The mean nearest-neighbour distance of 13 crystals of space group I4/mmm is computed candidate by candidate at the MACE-MPA-0 level in MACE until a value of 2.632 Å within 0.030 Å is obtained. For every candidate, the mean atomic mass is already available and is listed below.

| candidate | mean atomic mass (u) |
|---|---|
| Ti4CdP4S | 46.0 |
| Ba3Au2O6 | 82.0 |
| RuGe2 | 82.1 |
| Hf2Cd | 156.5 |
| GdAl8Fe4 | 45.9 |
| HfTa2O6 | 70.7 |
| TiNbSi4 | 42.2 |
| TlCu2Te2 | 117.3 |
| Al2GaN3 | 27.6 |
| SrGe4 | 75.6 |
| CsV2P2 | 59.3 |
| SrAg2As2 | 90.6 |
| Ag3Pt4 | 157.7 |

Earlier results for crystals of space group I4/mmm show that a higher mean atomic mass mostly goes with a larger mean nearest-neighbour distance, and this trend is used to guide the choice of candidates.

A value of 2.580 Å is obtained for TiNbSi4, the first candidate.

As the result is too low, Ti4CdP4S is calculated next, its mean atomic mass of 46.0 u being higher. It yields 2.428 Å.

Contrary to expectation, the result for Ti4CdP4S departs further from the target. The mean atomic mass thus provides only a partial guide, and the search goes on. As the result is too low, SrGe4 is calculated next, its mean atomic mass of 75.6 u being higher. It yields 2.804 Å.

A linear estimate from the last two results puts the target near a mean atomic mass of 62.1 u. The nearest remaining candidate, CsV2P2, with 59.3 u, yields 2.649 Å.

This crystal is therefore the one sought, and the search was ended after four runs.